## Biaxial strain in the (0001) plane as a means of adjusting the density of ZrAs (P6_3/mmc)

We searched for the biaxial strain in the (0001) plane at which the density of ZrAs (P6_3/mmc) equals 6.589 g/cm³ to within 0.010 g/cm³. All runs used r2SCAN as implemented in the unnamed plane-wave code. Only the settings -1, 0, +1 and +2 % can be computed.

We started at 0 % and obtained 6.734 g/cm³.

So far the result is too high. It is known that stretching a crystal usually lowers its density. The search therefore moves to +2 %. There the value is 6.583 g/cm³. This lies within the tolerance of the target value. No further runs are needed.